We are given 10 crystals of space group C2 and wish to find one whose band gap lies within 0.20 eV of 0.92 eV. The band gap is computed for a single candidate at a time, with GLLB-SC in GPAW. It should be borne in mind that the atomic positions and cell shapes come from a prior relaxation with r2SCAN. The table lists the candidates together with their mean atomic masses, which are already known.

| candidate | mean atomic mass (u) |
|---|---|
| Zr3Ge3N8 | 43 |
| B3AsO6 | 20 |
| Cd4P6ICl | 66 |
| ZnCdHgS3 | 79 |
| K2Hg3Ge2S8 | 72 |
| SiGeSn2Se4S4 | 65 |
| TiGeSn2Se4S4 | 67 |
| ZrHfSe2S2 | 82 |
| MgZnCd2Hg2Te6 | 123 |
| GeC3O8 | 20 |

We are guided by earlier results for crystals of space group C2: within this group, a higher mean atomic mass mostly goes with a smaller band gap.

We begin with GeC3O8, and its band gap is found to be 7.10 eV.

The result is above the target. The next candidate should have a higher mean atomic mass, and MgZnCd2Hg2Te6, at 123 u, gives 1.00 eV.

This is the crystal that meets the target of 0.92 eV, and we stop after two runs.